**Selection from crystals that contain sulfur for a given band gap**

Which of 14 crystals that contain sulfur has a band gap of 0.22 eV, within 0.04 eV? Band gap is calculated one candidate at a time with PBE in VASP 6.6.1. Formation energy for each candidate, from earlier calculations:

```
candidate,formation energy (eV/atom)
FeTeS (Pmn2_1),-0.267
Zn4Cd4TeSeS6 (Fmm2),-0.644
NaAsSeS (R3m),-0.516
V3GeS4O (P-6m2),-0.561
Zn4TeS3 (Amm2),-0.661
In4CdAs4S (R3m),-0.306
Cd8TeSe3S4 (Pm),-0.589
Cd4Hg2SeS5 (P3m1),-0.457
MnGe3Se3S (R3m),-0.245
Nb3SnS8 (P-4m2),-0.519
Mg2NbAlS6 (R3),-1.079
Zn5Te2SeS2 (C222),-0.608
MnCdS2 (C2/m),-0.480
Na3SbS4 (I-43m),-0.762
```

The choice is guided by earlier results for crystals that contain sulfur: where the formation energy is higher, the band gap is mostly smaller. Beginning with NaAsSeS, the result is 0.93 eV. This is too high, so a crystal with a higher formation energy is taken next: FeTeS, whose formation energy is −0.267 eV/atom. It gives 0.30 eV. The result is too high, so MnGe3Se3S follows, its formation energy higher at −0.245 eV/atom. Result 0.24 eV. It is within tolerance, so this is the crystal sought.